The question is which of 11 crystals that contain chromium has a bulk modulus of 125.8 GPa, within 7.0 GPa. The bulk modulus is calculated for one candidate at a time, with SevenNet-l3i5 in SevenNet. We already have the mean nearest-neighbour distance of each candidate from earlier calculations. The values are as follows.

| candidate | mean nearest-neighbour distance (Å) |
|---|---|
| ZnCrSi (C2) | 2.46 |
| Nb7CrN8 (P-3m1) | 2.22 |
| Cr3InN4 (Pm-3m) | 2.17 |
| CrWSi4 (C2/m) | 2.53 |
| Cr5Te5S3 (Cm) | 2.48 |
| Hf4Cr2C3N3 (Pm) | 2.10 |
| NbCrN2 (R-3m) | 2.09 |
| MnCr4FeB4 (P4/m) | 2.05 |
| TaNbCrC3 (I4mm) | 2.12 |
| TiCrN2 (P4/mmm) | 2.09 |
| TiCrNi2Sb2 (R3m) | 2.56 |

We use a rule from earlier results for crystals that contain chromium. In these crystals, the bulk modulus mostly falls as the mean nearest-neighbour distance rises. So a larger mean nearest-neighbour distance points to a lower bulk modulus. Cr5Te5S3 is the first candidate. It gives a bulk modulus of 37.4 GPa. This is below the target. A smaller mean nearest-neighbour distance should help. Nb7CrN8 has a mean nearest-neighbour distance of 2.22 Å, and its result is 262.9 GPa. This result is too high. A crystal with a larger mean nearest-neighbour distance is tried next. That is ZnCrSi, with a mean nearest-neighbour distance of 2.46 Å. It gives 122.6 GPa. The result lies within the tolerance. So this is the crystal sought.